Calculations with LAK in VASP are made for one candidate after another, to find which of 11 crystals of space group C2 that contain oxygen has a minimum direct gap of 4.238 eV within 0.100 eV. Structural relaxation had been carried out earlier with PBEsol, not with the method of these calculations.

The following table lists the mean atomic mass of each candidate, which is already known.

| candidate | mean atomic mass (u) |
|---|---|
| Li4YNbO6 | 25 |
| Si2GePbO8 | 39 |
| Si4GeSnO12 | 28 |
| LuYSi2O7 | 39 |
| K2SnPbO3 | 65 |
| Si2SnO6 | 30 |
| Li4YSbO6 | 28 |
| Li2TaNbO6 | 38 |
| Si2GeSnO8 | 31 |
| SiCO4 | 17 |
| Si3GeO8 | 24 |

Earlier results for crystals of space group C2 that contain oxygen show that those with a higher mean atomic mass mostly have a smaller minimum direct gap. This guides the choice of candidates.

The calculation for Si4GeSnO12, the first candidate, gives a minimum direct gap of 4.630 eV. Since the result is too high, Si2GeSnO8 is chosen next for its higher mean atomic mass of 31 u. The result is 4.064 eV. A straight line through the last two results puts the target at a mean atomic mass of about 30 u. Of the candidates left, Si2SnO6 comes nearest (30 u), and it gives 4.297 eV. This crystal fulfils the requirement. No further candidates are examined.